For GaN (wurtzite), the question is what biaxial strain in the (0001) plane gives a density of 5.998 g/cm³, within 0.010 g/cm³. Runs at different settings were calculated in SevenNet with SevenNet-0. Only a fixed set of settings is available for the runs, namely -3, -2, -1 and 0 %.

The first run, at 0 %, gives 5.918 g/cm³.

Because stretching a crystal usually lowers its density, and the value at this point is too low, it makes sense to move to -1 %. This run gave 6.001 g/cm³. Since this lies within the tolerance, no further runs are needed.